## Crystals of space group Cm screened for a target band gap

Calculations with HSE06 in VASP 6.6.1 are used to search 13 crystals of space group Cm. The target is a band gap of 0.9 eV, with a tolerance of 0.2 eV. One candidate is calculated at a time. The geometries were not relaxed with the same method. They had been relaxed with PBEsol in advance.

Below, the candidates appear with their known mean atomic mass.

```
candidate      mean atomic mass (u)
Ge3SnTe4                        106
NaLaZrHfO6                       53
CaZn3O4                          38
Y2ZrHfO7                         51
Sn3TeSe4S                        92
ZnCd3Te4                        114
AlIn2AsP2                        66
AlGaIn4As5P                      80
Y2HfGeO7                         49
ZnBe2CdTe2Se2                    76
ZrTa2PbSe8                      108
Al6Sb3As2P                       59
Cs3Rb5O4                         74
```

Among crystals of space group Cm, a higher mean atomic mass mostly goes with a smaller band gap. We use this to guide the search. We begin with ZnBe2CdTe2Se2. The result is 2.3 eV. The result lies above the target. We therefore turn to a crystal with a higher mean atomic mass: Sn3TeSe4S, at 92 u. Its value is 0.9 eV. This is the crystal we were looking for.